Finding the biaxial strain in the (100) plane at which SnO2 (rutile) has a given density

The task is to find the biaxial strain in the (100) plane at which SnO2 (rutile) has a density of 6.897 g/cm³. A deviation of 0.007 g/cm³ is allowed. Each run is a calculation with r2SCAN, done in the unnamed code. Calculations are available only at 0, +1, +2 and +3 %.

Start with +2 %. The calculation returns 6.806 g/cm³.

The value so far is too low. We know that stretching a crystal usually lowers its density. So the next setting is +1 %, on the side this points to. It gives 6.853 g/cm³.

Fit a straight line to the last two points. The target falls at about +0.1 %. So the next run is at 0 %. It gives 6.902 g/cm³.

This is within the tolerance, so the search ends.